We want the uniaxial stress of ZrO2 (P4_2/nmc) at 3.51 GPa, within 0.40 GPa, and need the strain along [100] under uniaxial stress that gets us there. Method: PBEsol, program: VASP. The available settings are limited to -1.6, -0.8, +0.8 and +1.6 %, and the answer must be sought among these.

Run 1 at -0.8 % gives -1.92 GPa.

With the value too low and knowing that more stretching needs more tensile stress, we step over to +1.6 %. That run gives 3.66 GPa. +1.6 % does it, with 3.66 GPa. That is two runs in total.